The question here is which biaxial strain in the (001) plane brings the density of CdCu2SnO4 (C2/m) to 6.188 g/cm³, with a tolerance of 0.010 g/cm³. The runs were done with PBEsol in VASP 6.6.1. Runs are possible only at the following settings: -2, -1, 0, +1 and +2 %.

At +1 %, the first result is 6.238 g/cm³.
Our value is too high. It is known that stretching a crystal usually lowers its density. Following that, we try +2 % and obtain 6.185 g/cm³.
This is within the tolerance, so the search ends here.
An interpolation between the runs puts the exact value of 6.188 g/cm³ at about +1.94 %.